### Tuning the density of K2Te (antifluorite) by biaxial strain in the (001) plane

Question: at which biaxial strain in the (001) plane does the density of K2Te (antifluorite) reach 2.62 g/cm³, within 0.01 g/cm³? The answer is obtained from PBEsol calculations in Quantum ESPRESSO. Calculations are available only at -2, -1, 0, +1 and +2 %.

The first run, at 0 %, gives 2.59 g/cm³.

It is known that stretching a crystal usually lowers its density. As the value so far is too low, the search continued with -1 %. The result was 2.62 g/cm³. This is within the tolerance of the target, and the search ends.